This search looks for the pressure that brings the volume per atom of CuPd2Sn (P4/mmm) to 14.715 Å³ (tolerance 0.020 Å³). Calculations use PBEsol in the unnamed code. The available settings are limited to 0, 2, 4 and 6 GPa, and the answer must be sought among these.

Starting point 0 GPa, result 15.062 Å³.

The value so far is too high. Since pressure lowers the volume per atom, the next run uses 2 GPa, which gives 14.887 Å³.

A straight line through the last two runs hits the target at about 4.0 GPa. The nearest available setting is 4 GPa, which gives 14.724 Å³.

That is within the tolerance, so the search stops here after three runs.